Which of 11 crystals that contain potassium has a minimum direct gap of 3.254 eV, to within 0.100 eV? We calculate the minimum direct gap one candidate at a time with r2SCAN in the unnamed code.

The table below lists the formation energy of each candidate, taken from earlier calculations.

```
candidate,formation energy (eV/atom)
KLiNbSbO6 (R3),-2.218
KScZr2O6 (Amm2),-3.305
K4ZnP2 (R-3m),-0.527
KTi2BiO6 (Fm-3m),-2.560
KLiTa2O6 (R32),-2.860
Rb3K3Bi2 (P-6m2),-0.488
KScTi2O6 (Amm2),-3.168
KTaO3 (Amm2),-2.926
KSbO3 (R-3),-1.779
K4CdAsP (R3m),-0.513
K2LuAgCl6 (Fm-3m),-2.058
```

Earlier results for crystals that contain potassium show that those with a higher formation energy mostly have a smaller minimum direct gap. This guides the choice of candidates. The search begins with KScZr2O6. Its calculated minimum direct gap is 4.228 eV. The result is above the target. Next is KTi2BiO6, with a higher formation energy of -2.560 eV/atom, which gives 2.173 eV. A straight line through the last two results puts the target at a formation energy of about -2.952 eV/atom. Of the crystals left, KTaO3 comes nearest, at -2.926 eV/atom, and gives 3.301 eV. The search ends here, since this crystal is the one sought.